How we set the mean nearest-neighbour distance of RbSbF6 (R-3) by changing the thickness of a film with (11-20) faces

What we set out to find was the thickness of a film with (11-20) faces that brought the mean nearest-neighbour distance of RbSbF6 (R-3) to 2.024 Å within 0.001 Å, using SevenNet-l3i5+D3(BJ) calculations in SevenNet. Only the settings 3.9, 7.7, 11.6 and 15.5 Å are admissible for the calculations.

Our first try was at 11.6 Å, which came out at 2.042 Å. The value so far was too high. One point could not tell us the direction, so a second run at 15.5 Å was needed, and it gave 2.044 Å.

That was the wrong way. The next run was at 3.9 Å, on the opposite side, and came out at 2.024 Å. So we had hit the target within the tolerance and stopped.